For TiSi (Cmmm), the share of Ti replaced by Ta yielding a density of 10.98 g/cm³ to within 0.30 g/cm³ is sought. PW91 calculations with SIESTA 5.4.2 are used for this purpose. The search was confined to the discrete settings 0, 25, 50, 75 and 100 %.

The search is started at 50 %, where 7.67 g/cm³ is obtained. Being too low, this value is followed by a second run at 0 %, which is needed to determine the direction of change and gives 4.27 g/cm³. From a straight line through the two most recent results, the target is expected at about 99 %. At 100 %, the nearest available setting, 10.89 g/cm³ is obtained. This result is within the tolerance, so the search was concluded.